r2SCAN+rVV10 calculations in VASP 6.6.1 are used to find the pressure that gives Se2C (Pa-3) an effective electron mass of 1.63 mₑ. A result within 0.02 mₑ counts as a match. Runs are available only at 0, 0.5, 1, 1.5 and 2 GPa.

The first calculation is done at 0 GPa. It gives 1.75 mₑ.

The search began at the end of the range. That first value was too high. So the remaining settings all lie on one side. Next comes 1 GPa, which gives 1.55 mₑ.

A straight line through the last two runs reaches the target at about 0.60 GPa. The nearest available setting is 0.5 GPa. It gives 1.63 mₑ.

The result meets the target within the tolerance. No further runs are needed.

Runs, in the order performed:

| pressure (GPa) | electron mass (mₑ) |
|---|---|
| 0 | 1.75 |
| 1 | 1.55 |
| 0.5 | 1.63 |